The aim is to find the pressure that brings the lattice parameter c of Cu5Ir (R-3m) to 14.34 Å, to within 0.01 Å. Calculations use PBEsol in VASP. Runs can only be done at 0, 1.5, 3 and 6 GPa.

Starting at 0 GPa, the calculation yields 14.51 Å. So far the result is too high. Given that pressure usually shortens the lattice parameters, 3 GPa is the natural next step, and it gives 14.42 Å. A straight line through the last two runs reaches the target at about 5.7 GPa. The nearest available setting is 6 GPa, which gives 14.33 Å. Since this falls within the tolerance, no further run is needed.